# Locating the share of Ga replaced by Al that yields a desired lattice parameter a for GaInSbAs (R3m)

The aim is a lattice parameter a of 4.3876 Å (tolerance 0.0004 Å) for GaInSbAs (R3m), to be reached by varying the share of Ga replaced by Al. Calculations use PBE in VASP 6.6.1. No setting other than 0, 25, 50, 75 and 100 % can be sampled.

The first run, at 50 %, gives 4.3898 Å. The value is too high. To learn which way to move, a second run at 100 % is made, giving 4.3944 Å. Drawing a straight line through the last two results points to about 26 %. The run at 25 %, closest to this, gives 4.3877 Å. No further adjustment is required, as this result meets the tolerance.